## How the biaxial strain in the (0001) plane can bring WMoTeSe3 (P3m1) to a wanted maximum zone-centre phonon frequency without LO shift

The aim of this part is to find the biaxial strain in the (0001) plane at which the maximum zone-centre phonon frequency without LO shift of WMoTeSe3 (P3m1) reaches 336.6 cm⁻¹, to within 0.4 cm⁻¹, using rev-vdW-DF2 calculations in VASP. Only the settings -0.8, 0, +0.8 and +1.6 % were available for the runs.

At -0.8 %, the first calculation gives 339.2 cm⁻¹.

Run one used an end setting and came out too high. That leaves settings on one side only. Next is 0 %, which gives 336.6 cm⁻¹.

As this falls within the allowed deviation from 336.6 cm⁻¹, the search stopped here, having taken two runs in total.